Screening point defects in crystals that contain rubidium for a target substitution energy

The task is to find, among 10 point defects in crystals that contain rubidium, one whose substitution energy is 3.00 eV within 0.10 eV. Calculations use r2SCAN in the unnamed plane-wave code, one crystal at a time.

The table lists the change in volume per atom of every candidate, taken from earlier calculations.

```
candidate,crystal structure,defect,change in volume (%)
Rb5CuSe3,P-62m,"Sb-doped, cell of 27 atoms",2.7
Rb3Cr2Cl9,P6_3/mmc,"Ta-doped, cell of 28 atoms",2.1
RbIn2Au4,I4/mcm,"Sr-doped, cell of 28 atoms",-1.0
RbLaS2,R-3m,"Lu-doped, cell of 28 atoms",-2.2
Cs2RbF3,Fmmm,"Se-doped, −1.2% biaxial strain in the (110) plane, cell of 30 atoms",2.5
Rb2MnS2,Ibam,"Bi-doped, cell of 30 atoms",3.9
Rb4Ni3Pd3S8,C2,"Al-doped, cell of 36 atoms",1.2
Rb3As,P6_3/mmc,"Ge-doped, cell of 24 atoms",2.1
RbGaSbH,P3m1,"Bi-doped, cell of 36 atoms",0.6
Cs3RbF4,Pm-3m,"Ba-doped, cell of 32 atoms",3.6
```

Earlier results for point defects in crystals that contain rubidium show that those with a larger change in volume per atom mostly have a higher substitution energy. This guides the choice here. For Bi-doped RbGaSbH, the first candidate, the result is 0.35 eV. Too low. Next comes Ba-doped Cs3RbF4, with a larger change in volume per atom of 3.6 %, giving 0.41 eV. The result falls short, so the search moves to a larger change in volume per atom: Bi-doped Rb2MnS2 (3.9 %) yields 2.97 eV. With this result the search is complete: this crystal meets 3.00 eV.